Screening crystals of space group P-6 by Young's modulus

The target is a Young's modulus of 371 GPa, within 10 GPa, among 9 crystals of space group P-6. Each candidate's Young's modulus is calculated in turn with PET-OMat-S in UPET. Previous calculations provide the volume per atom for all candidates, as follows:

| candidate | volume per atom (Å³) |
|---|---|
| Mg5Co9P7 | 12.6 |
| Ta2MoN3 | 11.3 |
| TaNb2V3N6 | 10.7 |
| Ti3Si3N8 | 12.3 |
| Pd3W3SiGe2 | 15.2 |
| TaV4WC6 | 9.8 |
| Pd3Pt3SiGe2 | 15.5 |
| Mn6AlBSb | 12.7 |
| Fe6AsP2 | 11.4 |

In earlier results for crystals of space group P-6, the Young's modulus was mostly lower where the volume per atom was larger. I took this as the guide for the search. I started with Ti3Si3N8. Its Young's modulus comes out as 158 GPa. Below the target. TaV4WC6 has a smaller volume per atom, 9.8 Å³, and gives 425 GPa. The linear estimate from the last two results is a volume per atom of about 10.3 Å³. The closest remaining candidate is TaNb2V3N6, at 10.7 Å³, giving 391 GPa. A linear estimate through the last two results puts the volume per atom at about 11.2 Å³. The nearest remaining crystal, Ta2MoN3 at 11.3 Å³, gives 374 GPa. This is the crystal in question. The search is finished after four runs.